## Lattice parameter c of AlAgS2 (I-42d) as a function of share of S replaced by O

For AlAgS2 (I-42d), which share of S replaced by O gives a lattice parameter c of 8.31 Å? Within 0.08 Å is close enough. Calculations with PBEsol in VASP will tell. The available settings are 0, 25, 75 and 100 %. No others can be run.

At 75 %, the starting point, the value is 8.47 Å. That is too high. A second point is needed to see the trend. At 25 % the value is 9.97 Å. The value moved away from the target. So we go the other way, to 100 %. This gives 8.26 Å. The result falls within the tolerance. No further runs are needed. For a more precise answer, interpolate between the runs. Exactly 8.31 Å corresponds to about 94.0 %.